To find which of 10 crystals of space group Amm2 has a band gap of 5.9 eV within 0.2 eV, I calculated the candidates one by one using GPAW 26.7.0 at the PBE0@PBE level. The structures used here had previously been relaxed with PBE. The candidates and their known mean atomic masses are as follows.

| candidate | mean atomic mass (u) |
|---|---|
| NaYZr2O6 | 39.0 |
| TaSbO5 | 54.7 |
| NaLaHf2Se6 | 99.3 |
| NaLaHf2S6 | 71.1 |
| Mg3ZnTeS3 | 45.3 |
| SrZrO3 | 45.4 |
| MgCd2HgTe4 | 120.0 |
| Zr3HfS8 | 59.1 |
| CaBe3O4 | 16.4 |
| NaLaHf2O6 | 61.5 |

In earlier results for crystals of space group Amm2, those with a higher mean atomic mass mostly had a smaller band gap. I relied on this when choosing the next candidate. A first calculation for Zr3HfS8 gave 2.6 eV. The value was too low. CaBe3O4 has a lower mean atomic mass (16.4 u) and gave 6.2 eV. The value was too high. Mg3ZnTeS3 has a higher mean atomic mass (45.3 u) and gave 3.2 eV. As the result was below the target, the next candidate needed a lower mean atomic mass. NaYZr2O6, with 39.0 u, gave 5.7 eV. Its value matches the target of 5.9 eV within the tolerance, so this is the crystal I was looking for.